**Searching crystals of space group I4mm for a crystal with a target maximum zone-centre phonon frequency without LO shift**

The task was to identify, among 14 crystals of space group I4mm, a crystal with a maximum zone-centre phonon frequency without LO shift of 661.8 cm⁻¹ ± 20.0 cm⁻¹. I calculated candidates one by one using PET-OMat-S in UPET 0.3.1.

The table below gives the mean nearest-neighbour distance of each candidate, taken from earlier calculations.

| candidate | mean nearest-neighbour distance (Å) |
|---|---|
| AlCuAg | 2.62 |
| BaNi2AsP | 2.50 |
| Mn2Co3Ni2 | 2.47 |
| Nb3MoCN2 | 2.14 |
| FeNi3Pt | 2.52 |
| WMoN2 | 2.09 |
| ZnPb2Te2Se | 2.87 |
| GaCuSn | 2.73 |
| IrWO5 | 1.88 |
| HfVRuN3 | 2.05 |
| BaInNi2Ge | 2.62 |
| CdRhGe3 | 2.63 |
| Ti2VSi5Ge | 2.63 |
| TiCoNiSi6 | 2.36 |

I guide the choice by a trend seen in earlier results for crystals of space group I4mm: those with a larger mean nearest-neighbour distance mostly have a lower maximum zone-centre phonon frequency without LO shift.

Starting candidate: CdRhGe3, result 220.4 cm⁻¹. The result is below the target. Next came WMoN2, with a smaller mean nearest-neighbour distance of 2.09 Å, which gave 552.2 cm⁻¹. The two latest results, joined by a straight line, point to a mean nearest-neighbour distance of roughly 1.91 Å. I chose IrWO5, whose mean nearest-neighbour distance of 1.88 Å is closest, and got 940.1 cm⁻¹. By a linear estimate from the last two results, the target corresponds to a mean nearest-neighbour distance near 2.03 Å. The closest candidate left is HfVRuN3, at 2.05 Å. It gave 672.9 cm⁻¹. This crystal is the one I was looking for.